Finding a crystal with a chosen ionisation energy among sheets that contain phosphorus

Out of 12 sheets that contain phosphorus, I looked for one with an ionisation energy of 6.087 eV, within 0.060 eV. Each candidate was calculated in turn using LDA in CP2K 2026.2. Values of the band gap from earlier calculations are available for all the candidates and are listed in the table.

```
candidate          form  band gap (eV)
B4P3N      single layer          1.453
Bi2PICl2       2 layers          0.924
GaP        single layer          1.350
Ga3P2N     single layer          1.148
SbP        single layer          0.326
BP         single layer          0.825
B4PN3          2 layers          2.775
B2PN       single layer          1.759
GeSnPI     single layer          1.015
AlBP2      single layer          1.625
AlP        single layer          2.245
AsP        single layer          0.436
```

The choice of candidates was guided by earlier results for sheets that contain phosphorus, in which a larger band gap is mostly accompanied by a higher ionisation energy.

The search started with SbP, giving an ionisation energy of 4.313 eV. Since the result is too low, I moved to B4PN3, whose band gap is larger at 2.775 eV, and this gives 6.190 eV. The value is above the target, so the next candidate has a smaller band gap. This is AlP (2.245 eV), which gives 5.479 eV. The search therefore ended without a match. On the basis of the results so far and the rule guiding the search, the crystal being sought should have a band gap between 2.245 eV and 2.775 eV, yet none of the untried candidates falls within that range. The closest result was that of B4PN3, at 6.190 eV.